## Finding a crystal with a chosen minimum direct gap among crystals that contain thallium

There are 12 crystals that contain thallium to choose from. We look for one with a minimum direct gap of 1.0 eV, within 0.1 eV. The minimum direct gap is calculated with PBE in Quantum ESPRESSO, one candidate at a time. The crystal structures were relaxed beforehand with PBEsol. Each candidate comes with a known mean atomic mass. Here are the values.

| candidate | mean atomic mass (u) |
|---|---|
| TlSbO3 (R-3) | 75 |
| Rb2TlBiCl6 (Fm-3m) | 80 |
| GaInTl2F6 (Fm-3m) | 71 |
| Tl2BrCl (R-3m) | 131 |
| TlBiTeSe (R3m) | 155 |
| TlBiI4 (Cmmm) | 153 |
| KTlPb2I6 (P4/mmm) | 142 |
| Y2Tl2S3O (Pm) | 87 |
| HfTlCu3Se4 (P-43m) | 99 |
| Tl3IBr2 (P-6m2) | 150 |
| RbTl2BiI6 (Fm-3m) | 146 |
| RbTlPb2I6 (P4/mmm) | 147 |

Earlier results for crystals that contain thallium show a trend. Those with a higher mean atomic mass mostly have a smaller minimum direct gap. We use this to choose the next candidate.

We start with Tl3IBr2. The result is 1.7 eV.

The result is above the target. The next candidate should have a higher mean atomic mass. We take TlBiTeSe, whose mean atomic mass is 155 u. It gives 0.2 eV.

We are below the target. Next is TlBiI4, with a lower mean atomic mass of 153 u. Its result is 1.0 eV.

This is the crystal we were looking for. The search stops here.